**Share of Sn replaced by Ge as a handle on the lattice parameter a of Sn2Se3S (single layer)**

For Sn2Se3S (single layer), the task is to tune the share of Sn replaced by Ge until the lattice parameter a is 3.593 Å to within 0.010 Å. The calculations were done with PBEsol in VASP. The calculations can only be done at 0, 25, 50, 75 and 100 %. Any answer has to come from that set.

Starting at 25 %, the result is 3.712 Å. The value is above the target, but a single run doesn't show the direction. A second run at 0 % gives 3.765 Å. The linear estimate from the last two runs is about 81 %. I used the nearest available setting, 75 %, and got 3.589 Å. That sits within the tolerance of the target, so no further runs are needed. Total: three runs.